## Progress report: biaxial strain in the (0001) plane and the minimum direct gap of ZnSiN2 (P3m1)

For ZnSiN2 (P3m1), I want to know at which biaxial strain in the (0001) plane the minimum direct gap equals 1.19 eV to within 0.03 eV. I run ABINIT 10.8.3 with G0W0@PBE at a series of settings to find out. The starting point was a set of structures relaxed earlier with PBEsol. I can only run calculations at the following settings: 0, +1.2, +2.4 and +3.6 %.

At +2.4 % I get 1.40 eV.

The result lies above the target. To find out which way to go, I added a run at 0 %, with a result of 1.75 eV.

A straight line through the last two runs reaches the target at about +3.8 %. The nearest available setting is +3.6 %, which gives 1.18 eV.

With that, the target of 1.19 eV is met within the tolerance, after three runs in total.